This run series determines the biaxial strain in the (001) plane at which the density of AlGa3Sb4 (Cm) reaches 5.158 g/cm³, within 0.010 g/cm³. Each run is a PBEsol calculation in GPAW. Calculations are restricted to the settings -1.2, 0, +1.2 and +2.4 %.

At 0 %, the first run gives 5.232 g/cm³. The current value is too high. It is known that stretching a crystal usually lowers its density. The search therefore moves to +2.4 %, which gives 5.082 g/cm³.

A straight line through the last two runs reaches the target at about +1.2 %. The nearest available setting is +1.2 %. The run at +1.2 % gives 5.156 g/cm³. This meets the tolerance. The workflow ends the search.